We seek the pressure at which ZrHf3 (Pmm2) has a density of 12.58 g/cm³ (tolerance 0.01 g/cm³). The density is calculated with LDA, using SIESTA. Only 0, 0.5, 1 and 2 GPa may be used as settings for the runs.

A first calculation at 0 GPa yields 12.39 g/cm³. So far the result is too low, and pressure raises the density. This points to 0.5 GPa, where we obtain 12.44 g/cm³. Linearly, the target would lie at about 1.90 GPa. The closest setting available is 2 GPa. It gives 12.58 g/cm³. This is within the tolerance of the target, so the search ends here.